### Films that contain silicon screened for ionisation energy

We look for an ionisation energy of 6.55 eV, within 0.10 eV, among 11 films that contain silicon. Each candidate gets its own PBEsol calculation in Quantum ESPRESSO 7.5.

The table lists the band gap of each candidate from earlier calculations.

```
candidate       crystal structure              film  band gap (eV)
BeSiP2(11-20)                 R3m             7.2 Å            0.4
SiSn3(11-20)                 P3m1   4.4 Å, H-capped            2.2
SiGeSn(010)                    Cm   4.2 Å, H-capped            1.8
TiSiC2(11-20)              P6_3mc             7.9 Å            0.9
ZnSiN2(010)                Pna2_1             9.4 Å            2.5
MgSiN2(11-20)                R-3m             7.1 Å            1.3
Si3Ge2Sn(100)                Imm2   8.0 Å, H-capped            0.8
SiGe4(100)                   C2/m  11.5 Å, H-capped            0.9
CaLi2SiO4(100)              I-42m            10.1 Å            3.9
Cs2SiF6(110)                Fm-3m             6.3 Å            6.5
ZrSiN2F2(010)                Fdd2             9.8 Å            2.8
```

We rely on a trend seen in films that contain silicon. There, the ionisation energy is mostly higher when the band gap is larger. The trend applies only to films that contain silicon. SiSn3(11-20) is calculated first and gives 5.34 eV. Since the result is too low, the next choice is CaLi2SiO4(100), with a larger band gap of 3.9 eV. The calculation gives 6.89 eV. By a linear estimate, the target corresponds to a band gap of about 3.5 eV. Among those left, ZrSiN2F2(010) (2.8 eV) is closest. The calculation gives 6.17 eV. The search ends without a match. The results so far and the search rule place the wanted band gap between 2.8 eV and 3.9 eV. None of the untried candidates falls in that range. The closest result was 6.89 eV, for CaLi2SiO4(100).